Suppose an elastic constant C11 of 411 GPa is required, within 10 GPa. Which of 11 crystals that contain scandium provides it? We calculate candidates one at a time, using the unnamed plane-wave code with PBEsol. Before starting, we collect the mean nearest-neighbour distance of each candidate from earlier calculations in a table.

```
candidate              mean nearest-neighbour distance (Å)
ScAlInN3 (P-3m1)                                      2.17
Sc3AlN4 (P4/mmm)                                      2.12
Sc2N (I4_1/amd)                                       2.20
YScGaN3 (P3m1)                                        2.24
Sc3AgN (Pm-3m)                                        2.37
Sc3N2 (R-3m)                                          2.18
KMgScN2 (P-4m2)                                       2.29
ScTi2N (P6_3/mmc)                                     2.32
ScZrN2 (R-3m)                                         2.25
ScInTe2 (R-3m)                                        3.01
ScAuSn (half-Heusler)                                 2.78
```

Since earlier results for crystals that contain scandium show that a larger mean nearest-neighbour distance mostly comes with a lower elastic constant C11, the mean nearest-neighbour distance serves as a guide.

1. To start, we take KMgScN2, which gives 127 GPa.
2. To bring the value up, the next candidate has a smaller mean nearest-neighbour distance: Sc3AlN4 (2.12 Å). It returns 444 GPa.
3. By a straight line through the two latest results, the target lies near a mean nearest-neighbour distance of 2.14 Å. Trying ScAlInN3 (2.17 Å) gives 408 GPa.

Since this crystal meets the target, the search is complete after three runs.